# Band gap across crystals that contain strontium: progress toward a match

Using PBEsol in GPAW, we searched among 11 crystals that contain strontium for one whose band gap is 4.48 eV, allowing a deviation of 0.20 eV, and calculated the candidates one by one.

For each of the candidates, the formation energy is available from previous calculations, as shown below.

| candidate | formation energy (eV/atom) |
|---|---|
| SrSnSb (R3) | -0.46 |
| BaSr2Hf3O9 (P4/mmm) | -3.38 |
| Sr2YTaF12 (C222) | -3.74 |
| BaSrHfTiO6 (P4/mmm) | -3.29 |
| SrHg2As2 (R-3m) | -0.34 |
| NaSrAs (P-62m) | -0.87 |
| Ba2SrTiMoO8 (R3m) | -2.80 |
| SrLi2Ga (R-3m) | -0.17 |
| Sr2CuBiO6 (Fm-3m) | -1.62 |
| Sr2TaRuO6 (P4/mmm) | -2.52 |
| BaSrCa2F8 (P2/m) | -3.88 |

Since earlier work on crystals that contain strontium found that a higher formation energy usually accompanies a smaller band gap, the candidates were chosen with this in mind.

The first candidate was BaSr2Hf3O9, whose band gap came out as 3.61 eV. Since the value lay below the target, the next candidate was BaSrCa2F8, which has a lower formation energy of -3.88 eV/atom, and its calculation returned 6.51 eV. Following a straight line through the previous two results, we looked for a formation energy near -3.53 eV/atom. The best match left was Sr2YTaF12, with -3.74 eV/atom, and it gave 4.61 eV. That matches the target of 4.48 eV, and the search was complete.